For NbSbP2Cl2 (P-6m2), which pressure gives a lattice parameter c of 11.61 Å, within 0.02 Å? We answer this with calculations in VASP 6.6.1, using PBE+D3(BJ). Runs are possible at 0, 0.5, 1 and 2 GPa and at no other settings.

The search starts at 0 GPa. The result there is 11.98 Å.

So far the result is too high. Given that pressure usually shortens the lattice parameters, the setting on the side indicated is 0.5 GPa, and it yields 11.87 Å.

The last two points, joined by a straight line, reach the target at about 1.68 GPa. The closest available setting, 2 GPa, gives 11.61 Å.

The value lies inside the tolerance, so the search finishes with three runs.